**Picking out one of the crystals that contain indium by its formation energy**

Using SevenNet 0.13.0 with SevenNet-l3i5, I went through 12 crystals that contain indium one at a time to find one with a formation energy of −0.8569 eV/atom, within 0.0900 eV/atom.

For each candidate, the volume per atom from earlier calculations is as follows.

| candidate | structure | volume per atom (Å³) |
|---|---|---|
| GaIn2SbP2 | P3m1 | 27.6 |
| La2TiInO6 | R-3 | 13.5 |
| MgHfIn2O6 | P-6m2 | 13.1 |
| LaInCu2 | Heusler | 20.4 |
| Sr3NbInO7 | I4mm | 15.2 |
| AlIn2As3 | I-4m2 | 27.6 |
| In3Ni2 | P-3m1 | 18.2 |
| Al2GaInSbAs3 | P1 | 26.9 |
| AlInCu2Te4 | I-4 | 29.6 |
| LiInSeS | I2_12_12_1 | 25.2 |
| ScIn3N4 | P-43m | 15.7 |
| In3Cu5O4 | C2 | 16.2 |

The choice leans on earlier results for crystals that contain indium, where a larger volume per atom has mostly meant a higher formation energy.

Starting with Al2GaInSbAs3, the calculated formation energy is −0.3130 eV/atom. The result is above the target, so the next candidate should have a smaller volume per atom. LiInSeS has 25.2 Å³ and comes out at −0.9145 eV/atom. That is the one. Finished after two runs.